## Searching crystals of three elements for a given maximum zone-centre phonon frequency without LO shift

We seek, among 11 crystals of three elements, a crystal whose maximum zone-centre phonon frequency without LO shift is 652.74 cm⁻¹, to within 10.00 cm⁻¹. Candidates are calculated one after another with PET-OMat-S in UPET.

The following table gives the bulk modulus of the candidates. The values come from earlier calculations.

| candidate | structure | bulk modulus (GPa) |
|---|---|---|
| Mg3HgS4 | P3m1 | 53.64 |
| Fe3CoNi | Fmm2 | 170.23 |
| GaCuRe2 | P4/mmm | 229.20 |
| NbGa2Ni9 | P4/mmm | 189.92 |
| Nb5CN4 | R-3m | 275.33 |
| NbW2Si6 | C222 | 201.32 |
| Co3PdSi8 | C2/m | 143.47 |
| CdHg5Te6 | C2 | 14.36 |
| Fe2Co7Pt | P3m1 | 159.54 |
| RbTaBr3 | P6_3/mmc | 15.64 |
| NiPdSn8 | C222 | 48.54 |

Among crystals of three elements, a higher bulk modulus has mostly gone with a higher maximum zone-centre phonon frequency without LO shift in earlier results. The search uses this to choose among the candidates.

The search starts with RbTaBr3. The result is 188.73 cm⁻¹. This is too low, so a crystal with a higher bulk modulus comes next. It is Nb5CN4, with a bulk modulus of 275.33 GPa, and it gives 652.08 cm⁻¹. This meets the target of 652.74 cm⁻¹ within the tolerance. The crystal sought has been found after two runs.